The aim was to find which of 11 films with (010) faces had a minimum direct gap of 3.2 eV, within 0.1 eV. The minimum direct gap was calculated for one candidate at a time with r2SCAN in the unnamed code. Earlier calculations had already given the mean nearest-neighbour distance for every candidate. These values are shown in the table.

```
candidate        crystal structure    film  mean nearest-neighbour distance (Å)
Mg2ZnHgO4(010)                Amm2  15.9 Å                                 1.97
Cs2CuAuO2(010)                C2/m   8.7 Å                                 2.22
In3AsP2(010)                  Imm2  18.9 Å                                 2.56
CuPbAsO4(010)                  P-1  11.4 Å                                 1.81
OsP2(010)                     Pnnm   8.8 Å                                 2.25
YSc2N3(010)                   C2/m   9.9 Å                                 2.14
RuPSe(010)                  P2_1/c   5.9 Å                                 2.31
Nb2O5(010)                    Pmmn   6.4 Å                                 1.86
BaZnF4(010)                 Cmc2_1  14.6 Å                                 2.10
Cd4HgTe4Se(010)               Imm2  11.4 Å                                 2.74
Sc2InN3(010)                  Immm   4.6 Å                                 2.19
```

Earlier data on films with (010) faces linked a larger mean nearest-neighbour distance with a smaller minimum direct gap in most cases. This relation, limited to films with (010) faces, directed the search. For Cs2CuAuO2(010), the first candidate, the result was 1.1 eV. The result lay below the target. The next candidate, Nb2O5(010), had a smaller mean nearest-neighbour distance (1.86 Å) and gave 3.3 eV. The result for Nb2O5(010), 3.3 eV, met the target of 3.2 eV. The search ended after two runs.